## Which pressure gives NbAlRu2 (Heusler) the wanted elastic constant C12

The aim is to find the pressure at which NbAlRu2 (Heusler) has an elastic constant C12 of 153 GPa, to within 2 GPa. Calculations use PET-OMAD-S in UPET 0.3.1. The available runs cover 0, 3, 6, 9 and 12 GPa and no other settings.

A first run at 6 GPa yields 166 GPa. The first value is too high, and one point gives no direction. The run at 12 GPa returns 188 GPa. From the last two runs, a linear estimate gives 2.5 GPa. At 3 GPa, the closest available setting, the result is 154 GPa. With this, the target is met and the search is complete.

Below, the runs described above are listed in the sequence in which they were made.

```
pressure (GPa)  C12 (GPa)
6                     166
12                    188
3                     154
```